The task is to identify which of 12 crystals that contain gallium has a minimum direct gap of 4.77 eV, within 0.10 eV. The minimum direct gap is calculated with SCAN in VASP, one candidate at a time. The calculations were performed on structures that had been relaxed with PBE beforehand. The following table gives the known mean atomic mass for every candidate.

\begin{tabular}{lr}
\hline
candidate & mean atomic mass (u) \\
\hline
GaInN2 (Pmc2\_1) & 53 \\
ScGaN2 (R-3m) & 36 \\
GaCuO2 (P6\_3/mmc) & 41 \\
GaInAsP (R3m) & 73 \\
AlGaWO6 (P-42\_1m) & 42 \\
ScAl5Ga2N8 (P-42m) & 27 \\
GaIn4N5 (R-3m) & 60 \\
TaGaO4 (Cmc2\_1) & 52 \\
Al2GaInN4 (Cm) & 37 \\
AlGaIn2O6 (R3) & 42 \\
AlGaN2O8 (C2) & 21 \\
GaBiO3 (C2/m) & 65 \\
\hline
\end{tabular}

Earlier results for crystals that contain gallium show that those with a higher mean atomic mass mostly have a smaller minimum direct gap. This guides the choice of candidates.

The first candidate is TaGaO4, with a calculated minimum direct gap of 2.86 eV. The value is below the target. A lower mean atomic mass is therefore sought, and ScGaN2 (36 u) is calculated next, giving 3.16 eV. This is too low, so a crystal with a lower mean atomic mass is taken next. The choice is AlGaN2O8, with a mean atomic mass of 21 u, and it gives 4.82 eV. It is thus the crystal that was sought, and the search ends here.